The question addressed here is which biaxial strain in the (001) plane brings the strain normal to the plane of K2TaNbO6 (P4mm) to 1.6 %, to within 0.3 %, and it is answered by a series of SevenNet-l3i5 calculations with SevenNet 0.13.0. Within the present set of calculations, the setting can take only the values -2, -1, +1 and +2 %, and values in between are not accessible.

Starting at +2 %, we obtain -2.0 %.

As the current result is too low and a crystal that is stretched in a plane usually gets thinner across it, the search continues on the side this indicates, with -1 %. That run gives 1.4 %.

The target of 1.6 % is thus met within the tolerance, which concludes the search.